Calculations with PBE in the unnamed code are used to find the uniaxial strain along z at which the volume per atom of Ru (hcp) comes to 14.11 Å³, within 0.03 Å³. The available runs cover -3, -2, -1.5, -1, 0, +1, +1.5, +2, +2.5 and +3 % and nothing in between.

Starting from 0 %, the calculation gives 13.78 Å³. The value so far is too low. Since stretching a crystal usually gives it more volume, the next setting to try is +2 %, which gives 14.05 Å³.

A linear estimate from the last two results points to about +2.44 %. We run the nearest available setting, +2.5 %, and get 14.12 Å³. This lies close enough to the target to end the search.